## Searching films that contain silicon for a target ionisation energy

The aim was to find, among 12 films that contain silicon, a crystal with an ionisation energy of 5.076 eV within 0.040 eV. Calculations used PBE in VASP 6.6.1, one candidate after another.

Earlier calculations provide the band gap for all candidates. The table lists them.

| candidate | crystal structure | film | band gap (eV) |
|---|---|---|---|
| Si2C(100) | Imm2 | 9.7 Å | 0.53 |
| SiC(11-20) | wurtzite | 9.3 Å, H-capped | 2.87 |
| Si3Ge5C2(010) | Cm | 7.3 Å | 0.33 |
| Si2TeC2O7(010) | – | 8 Å, Te at the surface | 1.58 |
| Si2SO3(001) | – | 7 Å, S at the surface | 2.88 |
| SiGe(001) | Pmma | 16.8 Å, H-capped | 0.84 |
| Sc2TiSiO7(010) | Cm | 4.4 Å | 3.10 |
| Si5Ge(100) | I-4m2 | 5.9 Å, H-capped | 1.49 |
| CaAl2Si2(11-20) | – | 8 Å, Ca at the surface | 0.44 |
| SnGeSiC(11-20) | R3m | 3.8 Å | 0.83 |
| SiSn(100) | Pmma | 6.3 Å, H-capped | 1.31 |
| SiGe3(11-20) | R3m | 12.0 Å, H-capped | 0.80 |

The choice of candidates followed a trend from earlier results for films that contain silicon. In these, the band gap and the ionisation energy mostly rise together. The first candidate is Sc2TiSiO7(010). Its ionisation energy is 5.286 eV. The result exceeds the target. SiC(11-20), with its smaller band gap of 2.87 eV, gives 5.078 eV. The result is within the tolerance, so the search ends with this crystal after two runs.